### Strain along [001] under uniaxial stress required for a chosen volume per atom in AlB2AsP2 (I-4m2)

Target: a volume per atom of 15.03 Å³ for AlB2AsP2 (I-4m2), to within 0.01 Å³, by varying the strain along [001] under uniaxial stress. Calculations were done with WC in GPAW. Only 0, +0.5, +1 and +1.5 % can be used as settings for the runs.

Starting at 0 %, we obtain 15.00 Å³.

The current value is too low. As stretching a crystal usually gives it more volume, +1 % is the sensible next step, and it gives 15.07 Å³.

From the last two runs, a linear estimate gives roughly +0.43 %. The run at +0.5 %, the closest available, yields 15.03 Å³.

Close enough to 15.03 Å³, so the search is complete.